We ask which of 13 crystals that contain oxygen has a minimum direct gap of 2.961 eV, within 0.200 eV, and calculate the minimum direct gap one candidate at a time with PBEsol in Quantum ESPRESSO. The following table collects the formation energy of the candidates, taken from earlier calculations.

```
candidate,formation energy (eV/atom)
MgCd2O3 (P3m1),-1.5140
ZrHfPb2O6 (Fm-3m),-2.5541
TiRuO3 (R3c),-2.0991
ZnSn2O3 (C2/m),-1.2851
AlIn3Cu4O8 (P2/m),-1.3689
SrCaZr2O6 (Fm-3m),-3.2594
Al4GaIn3O12 (R3),-2.3569
TiSi3O8 (R-3m),-2.8876
MgGa2O4 (spinel),-2.2208
SiO2 (Pna2_1),-2.8787
Zr3HfO8 (C2/m),-3.5073
SrCaTiSnO6 (Pmmm),-2.7241
LiZnPO4 (Pnma),-2.1795
```

Earlier results for crystals that contain oxygen show that those with a higher formation energy mostly have a smaller minimum direct gap. This guides the choice of candidates.

1. For ZnSn2O3, the first candidate, we obtain a minimum direct gap of 1.657 eV.
2. The result falls short of the target. We therefore pick MgCd2O3, whose formation energy is lower at -1.5140 eV/atom, and obtain 0.204 eV.
3. With MgCd2O3, the value moves away from the target despite the rule of thumb. The formation energy is thus not the only factor, and we go on. Since the value lies below the target, we choose a lower formation energy and calculate SrCaTiSnO6 (-2.7241 eV/atom), which gives 3.071 eV.

With this result the search finds its crystal and stops after three runs.